Which of 13 crystals that contain cadmium has a density of 4.926 g/cm³, within 0.080 g/cm³? We calculate the density with PET-MAD-S 1.6 in UPET 0.3.1, one candidate at a time. Here are the candidates with their mean atomic mass, which is known in advance.

| candidate | mean atomic mass (u) |
|---|---|
| Cd2SeS (Pm) | 84.0 |
| CdP2 (I4_122) | 58.1 |
| Mg2ZnCd2HgTe6 (C2) | 108.8 |
| ZrCdS3 (R-3c) | 60.0 |
| MgZnCd6Hg2Te10 (Pm) | 122.1 |
| Cd5SeS4 (I-4m2) | 76.9 |
| GaCd2AgS4 (Pmn2_1) | 66.3 |
| Zn2Cd3TeSe4 (Cm) | 91.1 |
| Cd6TeSe2S3 (P4/mmm) | 88.0 |
| ZrCd3 (Cu3Au type) | 107.1 |
| Zn3Cd3Te4SeS (Pm) | 96.2 |
| Cd6Te5S (P-4m2) | 112.0 |
| ZnCdCu4Ge2Te8 (C2) | 99.9 |

In earlier results for crystals that contain cadmium, the mean atomic mass and the density mostly rise together, so a higher mean atomic mass points to a higher density. This guides the choice. A first calculation for Zn3Cd3Te4SeS gives 5.513 g/cm³. That is too high. Moving to a lower mean atomic mass, we take Cd2SeS, whose mean atomic mass is 84.0 u. Its result is 5.161 g/cm³. Drawing a straight line through the previous two points, the target should be near a mean atomic mass of 75.9 u. The nearest remaining candidate is Cd5SeS4, at 76.9 u, which gives 4.910 g/cm³. The search ends here, as this crystal matches what we were looking for.